# Finding a prescribed volume per atom within crystals of space group Cc

Among 12 crystals of space group Cc, we seek one with a volume per atom of 10.971 Å³ (within 0.500 Å³). Candidates are calculated singly, with PBEsol in VASP, until one meets this.

The mean atomic mass of each candidate is known already. The values are these:

\begin{tabular}{lr}
\hline
candidate & mean atomic mass (u) \\
\hline
Cd2PbS3 & 88.03 \\
Nb3AsP2 & 69.26 \\
Ga3As2P & 65.00 \\
ZrSi2N4 & 29.06 \\
TiGeN2O & 32.90 \\
Ga3Sb2N & 77.78 \\
Si3Sn3N8 & 39.46 \\
ScAlAsP & 44.46 \\
AlGaTeSeS & 67.07 \\
GaIn2AsP2 & 72.71 \\
SbNO & 50.59 \\
Al2AsP & 39.96 \\
\hline
\end{tabular}

The choice is guided by earlier results for crystals of space group Cc, in which those with a higher mean atomic mass mostly have a larger volume per atom as well.

We start with Ga3As2P. Its volume per atom is 21.758 Å³.

Since the value exceeds the target, the next candidate should have a lower mean atomic mass. This is ZrSi2N4, at 29.06 u, which yields 10.715 Å³.

The result fits the target, so this is the crystal in question. In all, two runs were made.